We seek the biaxial strain in the (100) plane at which YVO4 (I4_1/amd) attains a band gap of 2.84 eV to within 0.01 eV, determining it through PBEsol calculations in VASP 6.6.1. It should be kept in mind that the available settings are limited to -2, -1, 0, +1 and +2 %.

Starting at 0 %, one obtains 2.90 eV. Being too high, the value calls for a second run to find the direction, and at +2 % this yields 2.85 eV. The result is therefore close enough to the target, and the search concluded after two runs.